## Finding the biaxial strain in the (001) plane at which Ga2CdTe4 (I-4) reaches a target density

I looked for the biaxial strain in the (001) plane that brings the density of Ga2CdTe4 (I-4) to 5.626 g/cm³, within 0.010 g/cm³, using PBEsol in the unnamed code and trying one setting after another. Bear in mind that the calculations can be set up at 0, +1.2, +2.4 and +3.6 % and at no other settings.

I started at 0 % and got 5.762 g/cm³. The value so far was too high, and since stretching a crystal usually lowers its density, the next setting had to lie on the side that corrects this. I chose +2.4 %, which gave 5.647 g/cm³. Going on in the same direction, to +3.6 %, seemed the natural next step, since the last one had not gone far enough. The result there was 5.598 g/cm³. The search ended without a match. The target of 5.626 g/cm³ lies between the results for the neighbouring settings +2.4 % and +3.6 %, but neither comes within the tolerance. +2.4 % is the closer one, giving 5.647 g/cm³. Interpolating linearly between the two, the target would be reached at about +2.9 %.